At which share of In replaced by Al does the volume per atom of GaInAs2 (R3m) reach 25.5 Å³, within 0.2 Å³? This section answers the question with MACE-MPA-0+D3(BJ) calculations in MACE 0.3.16. Keep in mind that the settings are fixed in advance. Only 0, 33.3, 66.7 and 100 % can be used.

The first run, at 66.7 %, gives 23.7 Å³. That is too low. To find out which way to move, a second run at 100 % is needed. It gives 22.8 Å³. A linear estimate from the last two runs puts the target near 0 %. The nearest setting we can use is 0 %. It gives 25.9 Å³. The target lies between the results at 0 % and 66.7 %, so the next run is at 33.3 %, between the two. It gives 24.8 Å³. No available setting meets the tolerance. The neighbouring settings 0 % and 33.3 % give results on either side of 25.5 Å³, and of these 0 % comes closest with 25.9 Å³. Interpolating linearly between them, the target would be reached at about 12 %.